The aim is to establish, by HSE06@PBE calculations in GPAW, the thickness of a film with (10-10) faces at which the minimum direct gap of AlP (wurtzite) equals 2.693 eV to within 0.002 eV. Relaxed structures from PBEsol served as the starting point for these calculations. Calculations can only be run at the following settings: 6.7, 10, 13.4 and 16.7 Å.

We began at 6.7 Å, which gives 2.934 eV.

Because the first setting was at the edge of the range and its value was too high, the remaining settings all lie in one direction. 13.4 Å follows and returns 2.700 eV.

The last step went the right way but not far enough, so the next run was at 16.7 Å. It gives 2.694 eV.

This meets the target of 2.693 eV within tolerance. The search is complete after three runs.

All calculations referred to above are set out below in the order performed.

| thickness (Å) | minimum direct gap (eV) |
|---|---|
| 6.7 | 2.934 |
| 13.4 | 2.700 |
| 16.7 | 2.694 |